To find the biaxial strain in the (001) plane giving Al2CoRu (P4/mmm) a density of 7.276 g/cm³ (tolerance 0.010 g/cm³), a series of r2SCAN calculations was run in VASP. Calculations are available only at the following settings: -2.4, -1.6, -0.8 and 0 %.

The first run, at 0 %, gives 7.197 g/cm³.

Stretching a crystal usually lowers its density, and the value so far is too low. The next run accordingly uses -1.6 % and yields 7.338 g/cm³.

A linear estimate from the last two points puts the target near -0.90 %. The run at -0.8 %, the closest available setting, gives 7.269 g/cm³.

This meets the target of 7.276 g/cm³ within the tolerance, and the search stops here.